Searching among crystals that contain oxygen for a crystal with a chosen band gap

The aim is to find which of 11 crystals that contain oxygen has a band gap of 4.494 eV, within 0.200 eV, calculating one candidate at a time with r2SCAN in VASP. Each candidate comes with a known mean atomic mass, listed here.

<table>
<tr><th>candidate</th><th>mean atomic mass (u)</th></tr>
<tr><td>Si3CO8 (P3m1)</td><td>18.69</td></tr>
<tr><td>LuCuO2 (R-3m)</td><td>67.63</td></tr>
<tr><td>PbO2 (rutile)</td><td>79.73</td></tr>
<tr><td>CO2 (P6_422)</td><td>14.67</td></tr>
<tr><td>Y4ZrHfO10 (Amm2)</td><td>49.08</td></tr>
<tr><td>ZrHf2GeO8 (P2)</td><td>54.07</td></tr>
<tr><td>Sc2Si2O7 (Fd-3m)</td><td>23.46</td></tr>
<tr><td>MgCdSi4Sn2O12 (C2)</td><td>33.92</td></tr>
<tr><td>ZnPdO2 (R-3m)</td><td>50.95</td></tr>
<tr><td>HfTi2TaO8 (C2/m)</td><td>48.60</td></tr>
<tr><td>LaGaAu2O4 (C2/m)</td><td>83.32</td></tr>
</table>

For crystals that contain oxygen, earlier results indicate that band gap mostly falls where mean atomic mass is higher. The search uses this to pick candidates. The search begins with MgCdSi4Sn2O12, which gives 3.724 eV. The value lies below the target. A candidate with a lower mean atomic mass is needed. Sc2Si2O7, at 23.46 u, gives 4.323 eV. The search is complete after two runs, since this crystal meets the target.